For InP (zinc blende), we look for the biaxial strain in the (001) plane at which the density equals 4.711 g/cm³ within a tolerance of 0.008 g/cm³. The answer is found by running Vashishta calculations in LAMMPS 22 Jul 2025 at several settings. The settings available for runs are -2, -1, 0, +1 and +2 %, and each run uses exactly one of them.

The search begins at +1 %, where the result is 4.751 g/cm³.

The result up to here was too high. Given that stretching a crystal usually lowers its density, the appropriate next setting was +2 %, and it gave 4.712 g/cm³.

This is within the tolerance of the target, so the search ended here after two runs.